### Finding the shear strain between [100] and [001] that gives Ga4P3N (P-4m2) the wanted minimum direct gap

To find out at which shear strain between [100] and [001] the minimum direct gap of Ga4P3N (P-4m2) equals 0.36 eV within 0.01 eV, a series of rev-vdW-DF2 runs was made in CP2K 2026.2. All geometries were relaxed with PBE first, and the values here were calculated on those. The available runs cover 0, +2.25, +4.5 and +6.75 %, and nothing in between or beyond.

A first calculation at 0 % comes out at 0.41 eV. An extreme setting was tried first. The value there is too high. Only one direction is left open. Setting +2.25 % is run next. It yields 0.39 eV. Still short of the target, though moving the right way. Going on to +4.5 % gives 0.36 eV. That counts as a match for the target, and the search ends here after three runs.